At which biaxial strain in the (0001) plane does the band gap of AlN (wurtzite) reach 6.236 eV, within 0.030 eV? Calculations with GLLB-SC in GPAW 26.7.0 answer this. The structures used here were relaxed with PBEsol before these calculations were made. Only the values -0.75, 0, +0.75 and +1.5 % can be sampled in the calculations.

The starting point is 0 %. It gives 6.436 eV. This is too high. One run does not show which way to go, so a second run is made at +0.75 %. It gives 6.234 eV. This value is close enough to the target. The search is complete after two runs. Between the runs, an interpolation puts the exact value of 6.236 eV at about +0.743 %.